We look for the thickness of a film with (110) faces that gives AlN (rock salt) an electron affinity of 3.02 eV, to within 0.01 eV. Each run is an LAK calculation in VASP. The structures were relaxed beforehand with PBEsol, a different method. For this search, the available settings are 4.3, 10, 15.7 and 21.5 Å. Values in between cannot be calculated.

The search begins at 21.5 Å, with a result of 3.00 eV.

At the end of the range, the first run gave a value that is too low. That leaves settings on one side only. Next is 15.7 Å, which gives 3.02 eV. It meets the tolerance. In total the search took two runs.